**Which biaxial strain in the (001) plane gives Ti3Ta2CuRu4 (P4mm) the wanted volume per atom**

Question: which biaxial strain in the (001) plane brings the volume per atom of Ti3Ta2CuRu4 (P4mm) to 14.97 Å³, within 0.01 Å³? Method: MACE-MPA-0 in MACE 0.3.16. The settings that can be computed are -0.8, 0, +0.8 and +1.6 %.

The first run, at +0.8 %, gives 15.12 Å³.

So far the result is too high. Since stretching a crystal usually gives it more volume, the search moves to -0.8 %. The value there is 14.97 Å³.

This is within the tolerance of the target. The search ends.